**Which pressure gives TiH2 (I4/mmm) the wanted density**

The question for TiH2 (I4/mmm) is which pressure gives a density of 4.253 g/cm³ within 0.010 g/cm³. Runs with PBEsol in VASP 6.6.1 settle it. The setting can take the values 0, 3, 6, 9 and 12 GPa, and runs at intermediate settings are not possible.

We start at 0 GPa and obtain 3.968 g/cm³. Setting 3 GPa is tried next and gives 4.046 g/cm³. The choice follows from the last result being too low, since pressure raises the density. The straight line through the last two results meets the target at roughly 11.0 GPa. Running at the nearest setting, 12 GPa, gives 4.258 g/cm³. With this, the target is met and the search is complete.

The runs from this report are summarised below in the order they were made.

| pressure (GPa) | density (g/cm³) |
|---|---|
| 0 | 3.968 |
| 3 | 4.046 |
| 12 | 4.258 |